## Finding the pressure at which KF (rock salt) reaches a target density

Calculations with AM05 in SIESTA determine at which pressure the density of KF (rock salt) reaches 3.24 g/cm³ within 0.04 g/cm³. Calculations are available only at 0, 5, 10 and 15 GPa.

Starting at 10 GPa, the result is 3.04 g/cm³.

The current value is too low, and pressure raises the density. Accordingly, 15 GPa is tried next and yields 3.23 g/cm³.

With 3.23 g/cm³ at 15 GPa, the target of 3.24 g/cm³ is reached after two runs.